Density of states near the Fermi level of VO2 (P4_2/mnm) and the thickness of a film with (100) faces required for a given value

Calculations with r2SCAN in VASP are carried out at several values of the thickness of a film with (100) faces until the density of states near the Fermi level of VO2 (P4_2/mnm) lies within 0.01 states/eV per atom of 0.63 states/eV per atom. The geometries were taken from an earlier relaxation with LDA. Results can be obtained at 4.5, 6.8, 9.1 and 11.3 Å and at no other setting.

At 6.8 Å, the starting point, the result is 0.80 states/eV per atom. The result lies above the target. To learn which way to go, a second calculation is made at 11.3 Å, giving 0.60 states/eV per atom. The target lies between the results at 6.8 Å and 11.3 Å, so the next run is at 9.1 Å, between them. It gives 0.63 states/eV per atom. This falls within the tolerance of the target, so the search ends.